### Finding a crystal with a given band gap among crystals that contain aluminium

The aim is to find a crystal among 10 crystals that contain aluminium whose band gap is 5.27 eV, accurate to 0.08 eV. Candidates are run one at a time with PBE0@PBE in GPAW. For the structures, we used geometries relaxed with PBEsol.

The table below gives the mean atomic mass of each candidate, which is already known.

```
candidate,structure,mean atomic mass (u)
AlAgS2,P3m1,49.74
Al2AsP,Cm,39.96
AlIn2Sb3,P3m1,103.65
Al2GaSbAs2,Imm2,65.88
AlAs,zinc blende,50.95
AlGaIn6N8,Pm,56.11
Al6As5P,Cm,47.29
AlP,zinc blende,28.98
AlSb,zinc blende,74.37
AlN,zinc blende,20.49
```

Previous results for crystals that contain aluminium point to a trend: a higher mean atomic mass mostly comes with a smaller band gap. The search follows this trend.

Starting with AlP, the result is 2.93 eV.

This is below the target, so we move to a crystal with a lower mean atomic mass, namely AlN (20.49 u), which gives 5.24 eV.

This is the crystal we were looking for, so the search ends here.